Screening crystals of space group P3m1 that contain carbon for mean nearest-neighbour distance

To find which of 15 crystals of space group P3m1 that contain carbon has a mean nearest-neighbour distance of 2.545 Å within 0.020 Å, candidates are calculated singly with rev-vdW-DF2 in Quantum ESPRESSO. Below, each candidate is listed with its known mean atomic mass.

```
candidate	mean atomic mass (u)
HfSi3Ge2C2	54.00
Ge2Sn2Pb3C3	104.03
Si2GeC3	27.47
GePb8C7	113.39
Si5SnPbC5	43.87
SiGe2C	46.34
Ge3Sn4Pb4C5	98.85
Ta3Ge2Pb3C4	113.15
Si6GePb2C7	46.23
SnC	65.36
TiPbCO	70.77
Si2GeC	35.20
GePb5C4	115.67
Ge2SnPb2C	115.06
Ge5PbC2	74.30
```

The choice among crystals of space group P3m1 that contain carbon is guided by earlier results. Within crystals of space group P3m1 that contain carbon, a higher mean atomic mass mostly comes with a larger mean nearest-neighbour distance. The first candidate is TiPbCO, with a mean nearest-neighbour distance of 2.052 Å. The target lies above this value, so Ge2SnPb2C, at a higher mean atomic mass of 115.06 u, is calculated next: 2.548 Å. This is the crystal that was looked for, and the search ends.